Goal: the strain along [111] under uniaxial stress at which the band gap of ScIn3N4 (Pm-3m) reaches 0.340 eV, within 0.010 eV. Calculations use SCAN in VASP. Structures come from an earlier relaxation with PBE. Calculations can be done for -2.4, -1.2, 0, +1.2 and +2.4 % and for no other settings.

At 0 %, the first calculation gives 0.296 eV. The value lies below the target. A second run at -2.4 % should show the direction. It gives 0.364 eV. The last two points on a straight line give about -1.6 % for the target. The run goes to -1.2 %, the nearest option, and gives 0.338 eV. This is within the tolerance. The search ends here.